To find which of 12 films with (100) faces reaches an ionisation energy of 7.4 eV within 0.1 eV, the candidates are calculated one by one with r2SCAN in GPAW. From earlier calculations, the band gap is available for every candidate. These values appear in the table that follows.

| candidate | crystal structure | film | band gap (eV) |
|---|---|---|---|
| SiGe4(100) | C2/m | 5.7 Å, H-capped | 2.036 |
| ZrHfO4(100) | Cmmm | 13.7 Å | 4.178 |
| Cd3TeSeS(100) | Imm2 | 4.4 Å | 1.989 |
| BaCdPF(100) | P4/nmm | 13.1 Å | 1.404 |
| NaCuSe(100) | P4/nmm | 10.1 Å | 0.494 |
| SiC(100) | Pmma | 9.0 Å | 0.359 |
| CaSO4(100) | Cmcm | 3.5 Å | 5.851 |
| Si3Sn(100) | Pmn2_1 | 8.1 Å, H-capped | 1.363 |
| Al2InP3(100) | Imm2 | 7.9 Å | 1.815 |
| ZrSe2(100) | Pca2_1 | 10.0 Å | 1.109 |
| HfO2(100) | Pca2_1 | 10.4 Å | 4.654 |
| Ga2InSb3(100) | I-4m2 | 4.4 Å | 0.961 |

For films with (100) faces, earlier results indicate that a larger band gap usually comes with a higher ionisation energy. The search uses this as a guide. Starting with BaCdPF(100), the calculation gives 3.7 eV. To bring the value up, the next candidate is HfO2(100), whose band gap is larger at 4.654 eV. The result is 7.4 eV. At 7.4 eV, the result for HfO2(100) meets the target. In all, two runs were needed.